For Lu2Si2O7 (C2/m), we search for the pressure that gives a lattice parameter a of 6.710 Å within 0.006 Å. The runs use HSE06 in the unnamed code. Calculations are available only at 0, 4, 8, 12 and 16 GPa.

Run one uses 0 GPa and gives 6.763 Å. Because pressure usually shortens the lattice parameters, a result that is too high points to 4 GPa. That setting gives 6.727 Å. The change was in the right direction but too small. We go further, to 12 GPa, and obtain 6.677 Å. A straight line through the last two points meets the target near 6.7 GPa. We take 8 GPa, the nearest setting, which gives 6.698 Å. Between the neighbouring settings 4 GPa and 8 GPa, the result passes through the target of 6.710 Å. Neither setting is within the tolerance. The nearest result is 6.698 Å at 8 GPa. By linear interpolation, the target would be reached at about 6.3 GPa.